The aim of this part is to find the biaxial strain in the (0001) plane at which the minimum direct gap of SnS2 (CdI2 type) reaches 3.088 eV, to within 0.003 eV, using B3LYP calculations in VASP. For the structures, I used geometries that had been relaxed earlier with PBE+D3(BJ). Only the settings -1.5, -1, -0.5 and 0 % were available for the runs.

A first run was made at 0 % and gave 2.933 eV. A value below the target was obtained in the first run, which used a setting at one end of the range. The search is therefore continued on the one remaining side, with -1 %. The result is 3.096 eV. The target lies between the results at -1 % and 0 %, so the next run was made at -0.5 %, between the two, and it gives 3.088 eV. This is close enough to the target of 3.088 eV, so the search ended after three runs.